Question: at which biaxial strain in the (001) plane does the density of states near the Fermi level of KGdIr2Se6 (P4/mmm) reach 0.824 states/eV per atom, within 0.004 states/eV per atom? Calculations with PBE in the unnamed code answer it. The only available settings are -1.2, 0, +1.2 and +2.4 %.

The first run, at 0 %, gives 0.789 states/eV per atom.

Too low. One run gives no direction, so the second is at +2.4 %, giving 0.738 states/eV per atom.

A straight line through the two latest runs hits the target at about −1.6 %. At −1.2 %, the nearest available setting, the result is 0.822 states/eV per atom.

That is close enough to the target of 0.824 states/eV per atom, and the search stops after three runs.